**Target minimum direct gap within crystals that contain oxygen**

Sought among 13 crystals that contain oxygen: a minimum direct gap of 3.9 eV, within 0.1 eV. Candidates are calculated one at a time with r2SCAN+D3(BJ) in VASP 6.6.1. Candidates and their known mean atomic mass:

```
candidate       structure  mean atomic mass (u)
PbO                  Pbcm                111.60
CaH2O2              P-3m1                 14.82
Na2O         antifluorite                 20.66
As2O3               Fd-3m                 39.57
MgO             rock salt                 20.15
Li2Bi2SO3            Imm2                 63.99
AlGaO3                R3m                 28.94
Cu2Bi2SeSO2          P4mm                 86.01
FeC5O5               C2/c                 17.81
AgNO2                Imm2                 38.47
MgZn3O4              Amm2                 35.56
Al2O3                 R3m                 20.39
MgHfO3               P4mm                 50.16
```

The search is guided by earlier results for crystals that contain oxygen: where the mean atomic mass is higher, the minimum direct gap is mostly smaller.

Candidate 1 is AgNO2, with a minimum direct gap of 1.7 eV.

Below the target, so a lower mean atomic mass is tried next. CaH2O2, at 14.82 u, gives 5.0 eV.

Linear estimate: mean atomic mass of about 22.70 u. Closest remaining candidate Na2O (20.66 u) gives 2.8 eV.

A straight line through the last two results puts the target at a mean atomic mass of about 17.74 u. Nearest among those left is FeC5O5 (17.81 u), giving 3.8 eV.

This crystal is the one looked for, and the search ends here.